The target is a band gap of 12.70 eV, within 0.30 eV, and the candidates are 8 crystals with the fluorite structure. Calculations with GLLB-SC in GPAW 26.7.0 are run for one candidate after another. The calculations start from structures that were relaxed earlier with r2SCAN. The search is guided by the mean atomic mass, which is known for each candidate and listed here.

| candidate | mean atomic mass (u) |
|---|---|
| SrI2 | 113.8 |
| ZrO2 | 41.1 |
| HfO2 | 70.2 |
| HgF2 | 79.5 |
| SrF2 | 41.9 |
| CdF2 | 50.1 |
| BaCl2 | 69.4 |
| CaF2 | 26.0 |

In earlier results for crystals with the fluorite structure, the band gap mostly falls as the mean atomic mass rises, so that a higher mean atomic mass goes with a smaller band gap. The candidates are chosen accordingly. The search begins with CdF2, which gives 6.21 eV. The result is below the target. The search therefore moves to a crystal with a lower mean atomic mass, CaF2 (26.0 u), which gives 13.00 eV. The search is complete after two runs, because this crystal matches the target within the tolerance.